The aim here is a mean nearest-neighbour distance of 2.394 Å for SiGe (Pmma), accurate to 0.001 Å, and the setting to vary is the biaxial strain in the (001) plane. All runs use PBE in VASP 6.6.1. We should keep in mind that runs can only be made at the following settings: -1, -0.5, 0, +0.5 and +1 %.

We begin at 0 % and obtain 2.405 Å.

The value so far is too high. Since stretching a crystal usually moves its atoms apart, the next setting should lie on the side this indicates, and so we take -0.5 %, which gives 2.399 Å.

If we draw a straight line through the last two points, it meets the target near -0.92 %. We take -1 %, the closest setting we have, and obtain 2.394 Å.

That meets the tolerance, and we can stop after three runs.